Here is a search problem. Which of these 11 crystals that contain beryllium has a volume per atom of 17.4 Å³ to within 0.6 Å³? We answer it with the unnamed plane-wave code at the r2SCAN level, one candidate after another.

For every candidate the mean atomic mass is already known. Here it is:

```
candidate,structure,mean atomic mass (u)
Be2C3,P-3m1,11
BeCu2GeSe4,I-4,66
Cr3Be,Cu3Au type,41
BeTe,zinc blende,68
BeS,zinc blende,21
BeSe,zinc blende,44
BeO,wurtzite,13
LaBeAsO,P4/nmm,60
BeI2,Ibam,88
BeNiAg3,cubic perovskite,78
Cr2Be,P6/mmm,38
```

To choose the next candidate, we use a trend from earlier results for crystals that contain beryllium: where the mean atomic mass is higher, the volume per atom is mostly larger too.

Our first calculation is for BeI2, and it gives a volume per atom of 37.4 Å³.

Since the result exceeds the target, the next candidate has a lower mean atomic mass. This is BeS (21 u), which gives 14.4 Å³.

Using a linear estimate through the last two points, we aim for a mean atomic mass of about 30 u. That leads us to Cr2Be, with 38 u, and the result is 10.6 Å³.

The value for Cr2Be went the wrong way. This shows that the mean atomic mass is only a rough guide. Being below the target, the result points to a higher mean atomic mass. For LaBeAsO (mean atomic mass 60 u), the calculation gave 17.5 Å³.

This crystal fits the target, and the search is done.